# Screening of crystals that contain tellurium for a given density

Objective: a density of 7.6 g/cm³ ± 0.1 g/cm³ among 11 crystals that contain tellurium. Method: PET-OMat-S+D3(BJ) in UPET 0.3.1, one candidate per run. Values of mean atomic mass, available for all candidates, are given in the following table.

```
candidate     structure  mean atomic mass (u)
Mg2Cd2HgTe5          C2                   111
Hg3TeS2            P3m1                   132
GaIn3TeSeS2        P3m1                    86
MgCd2Te2Se         P3m1                    97
Sb3AsTe4Se2         R3m                   111
Sb6Te8S            C2/m                   119
Cd5PbTeSe2S3         Cm                    96
K2VAgTe4           Fddd                    93
HgCdTe2             R3m                   142
Zn4TeSe3             Cm                    78
Zn5Te4Se           Imm2                    92
```

Earlier results for crystals that contain tellurium show that those with a higher mean atomic mass mostly have a higher density. This guides the choice of candidates.

Starting with Mg2Cd2HgTe5, the calculated density is 5.4 g/cm³.

Too low. Moving to a higher mean atomic mass, Hg3TeS2 (132 u) is calculated and yields 7.6 g/cm³.

The search ends here with this crystal. Total: two runs.